The aim is to find the biaxial strain in the (0001) plane that gives ZrMnO3 (R3c) a density of 5.067 g/cm³, to within 0.006 g/cm³. Runs with PET-OMat-S in UPET settle the question. Runs are available only at the following settings: -0.75, 0, +0.75 and +1.5 %.

At 0 %, the starting point, the result is 5.139 g/cm³. The value so far is too high. Since stretching a crystal usually lowers its density, the next setting to try is +1.5 %, and it gives 5.064 g/cm³. This result is close enough to the target of 5.067 g/cm³, and the search stops after two runs. To hit 5.067 g/cm³ exactly, interpolation between the runs gives a setting of about +1.440 %.